Finding the pressure that gives Ni4SiGe (P-6m2) a target density

Which pressure brings the density of Ni4SiGe (P-6m2) to 8.20 g/cm³, within 0.02 g/cm³? PBE calculations in the unnamed plane-wave code give the answer. The only available settings are 0, 3, 6, 9 and 12 GPa.

A first run at 6 GPa yields 8.33 g/cm³.

Because pressure raises the density, a value that is too high points to 3 GPa as the next setting. It gives 8.21 g/cm³.

That meets the target: at 3 GPa, the result is 8.21 g/cm³, after two runs.